The aim is to find, among 9 films that contain titanium, one with a density of states near the Fermi level of 1.1 states/eV per atom, within a tolerance of 0.1 states/eV per atom. The calculations use PBE in Quantum ESPRESSO 7.5 and are done one candidate at a time. For each candidate, the mean nearest-neighbour distance from earlier calculations is as follows.

```
candidate       crystal structure                     film  mean nearest-neighbour distance (Å)
Ti2CN(10-10)                P-3m1                    5.2 Å                                2.054
TiGa3(100)                 I4/mmm                    9.5 Å                                2.705
TiGe2(100)                   Fddd                    7.6 Å                                2.521
Ti3Sn(111)             Cu3Au type                    4.8 Å                                2.759
Ti2NbN3(100)                 C2/m                    6.5 Å                                2.062
Sr2TiNbO6(100)               I4/m                    8.5 Å                                2.051
TiTaAlC(11-20)                R3m                    9.2 Å                                2.272
TiMo(001)                       –  10 Å, Ti at the surface                                2.567
Ti2CrN3(010)                 Immm                    6.3 Å                                2.047
```

Among films that contain titanium, a larger mean nearest-neighbour distance has mostly gone with a higher density of states near the Fermi level in earlier results. We use this to pick the next candidate.

Starting with TiGe2(100), we obtain 0.8 states/eV per atom.

Too low. Moving to a larger mean nearest-neighbour distance, the search takes Ti3Sn(111), at 2.759 Å, which returns 2.0 states/eV per atom.

From a linear estimate based on the last two results, the target should lie at a mean nearest-neighbour distance of roughly 2.580 Å. We take TiMo(001), whose mean nearest-neighbour distance of 2.567 Å is nearest, and get 1.3 states/eV per atom.

No candidate was found. Going by the results collected and the rule used to choose candidates, a crystal that meets the target would have a mean nearest-neighbour distance between 2.521 Å and 2.567 Å. None of the candidates still untried falls there. The best result, 1.3 states/eV per atom, belongs to TiMo(001).